We look for the share of Cd replaced by Mg that gives Cd6Te5Se (Cm) an effective hole mass of 0.145 mₑ, to within 0.020 mₑ. Each run is a PBEsol calculation in VASP 6.6.1. Each run must use one of the listed settings. These are 0, 33.3, 50, 83.3 and 100 %.

We start at 100 %. The result is 0.504 mₑ. Because the first run sat at the end of the range and came out too high, only one side can be searched. 50 % is tried next. It yields 0.329 mₑ. That step went the right way, but not far enough. So 33.3 %, further on, comes next. It gives 0.272 mₑ. Still short of the target. Going further, to 0 %, gives 0.147 mₑ. This is within the tolerance. The search ends.